### Hunting through crystals that contain indium for a target mean nearest-neighbour distance

Among 11 crystals that contain indium, I looked for a mean nearest-neighbour distance of 1.88 Å to within 0.03 Å, calculating one candidate at a time with MACE-MPA-0+D3(BJ) in MACE. I started from the known mean atomic mass of each candidate:

| candidate | structure | mean atomic mass (u) |
|---|---|---|
| Al2GaInCu4O8 | P2/m | 38.8 |
| ZnIn6SiN8 | Pm | 55.9 |
| InSe | P6_3/mmc | 96.9 |
| AlInO3 | R32 | 38.0 |
| Al3InO4 | Amm2 | 32.5 |
| Al3In3Sb4As2 | Cm | 88.5 |
| HfIn2SiO7 | Cm | 49.8 |
| GaIn3Cd2O8 | R-3m | 54.8 |
| Al3InO6 | R3 | 29.2 |
| Ga2In2As3P | Pm | 78.1 |
| GaIn2AsP2 | Imm2 | 72.7 |

Among crystals that contain indium, earlier results suggest that a higher mean atomic mass mostly goes with a larger mean nearest-neighbour distance. That gave me a way to choose.

The search opens with ZnIn6SiN8, whose mean nearest-neighbour distance turns out to be 2.03 Å.

Since the value is too high, I chose Al2GaInCu4O8, with a mean atomic mass of 38.8 u, which is lower. The result is 1.89 Å.

That meets the target of 1.88 Å, so this crystal is the one.